Calculations with LDA in GPAW were made, one candidate at a time, to find which of 11 crystals of space group C2 reached a formation energy of -2.307 eV/atom, within 0.090 eV/atom.

Earlier calculations had provided the volume per atom for every candidate. These values are given in the following table.

```
candidate       volume per atom (Å³)
Al8Cu3Rh                        14.3
MgBe3Ge4P8                      18.1
V2CdHgO7                        13.6
In3As2P                         26.3
Al3Ag5                          15.6
V2ZnCdO7                        12.3
Mg3BeGe4P8                      20.4
Al2In4B2Sb3As5                  23.9
Nb4AsP3                         15.6
Si2GeO6                         12.5
SnSiO4                          17.2
```

For crystals of space group C2, a larger volume per atom had mostly coincided with a higher formation energy in earlier results, so candidates were selected with this in mind. Starting with Al3Ag5, the formation energy was found to be -0.087 eV/atom. The value exceeded the target, and V2ZnCdO7, whose volume per atom of 12.3 Å³ was smaller, was calculated next. It gave -2.247 eV/atom. This crystal therefore matched the target of -2.307 eV/atom, and the search was complete after two runs.